The search covers 10 crystals that contain cobalt, looking for a mean nearest-neighbour distance of 2.447 Å give or take 0.010 Å. Each candidate is calculated in turn, with PBEsol in Quantum ESPRESSO.

The mean atomic mass of each candidate is already known and is listed below.

| candidate | structure | mean atomic mass (u) |
|---|---|---|
| ScCo5 | P6/mmm | 56.60 |
| MnCo2Ge | Heusler | 61.36 |
| NbCo2Ru | P4/mmm | 77.96 |
| TiAl2Co | R3m | 40.19 |
| NbCoRhRu | Pmmm | 88.95 |
| MnCoNi2 | P3m1 | 57.81 |
| FeCo2 | I4/mmm | 57.90 |
| CoNiPd2 | P2/m | 82.62 |
| CoNiSi4 | Pmmn | 38.33 |
| CoNi2Si6 | I4/mmm | 38.31 |

Earlier results suggest a rule for crystals that contain cobalt. Those with a higher mean atomic mass mostly show a larger mean nearest-neighbour distance, and the next candidate is picked accordingly.

1. Starting with NbCo2Ru, the result is 2.603 Å.
2. That is too high, so next comes a crystal with a lower mean atomic mass: MnCoNi2, at 57.81 u. It gives 2.405 Å.
3. A straight line through the last two results puts the target at a mean atomic mass of about 62.08 u. Of those left, MnCo2Ge comes nearest (61.36 u) and gives 2.445 Å.

This crystal is the one sought. The search is complete after three runs.